# Finding the biaxial strain in the (0001) plane that gives BN (wurtzite) the wanted density

For BN (wurtzite), the task is to tune the biaxial strain in the (0001) plane until the density is 3.400 g/cm³ to within 0.009 g/cm³. The calculations were done with PBE in Quantum ESPRESSO. The calculations can only be done at 0, +1, +2 and +3 %. Any answer has to come from that set.

The first run, at 0 %, gives 3.462 g/cm³. The current value is too high, and stretching a crystal usually lowers its density. That makes +2 % the sensible next step. It gave 3.334 g/cm³.

A straight line through the last two runs hits the target at about +1.0 %. The nearest setting available is +1 %, which gives 3.397 g/cm³. Good enough, as it's inside the tolerance, and the search ends there.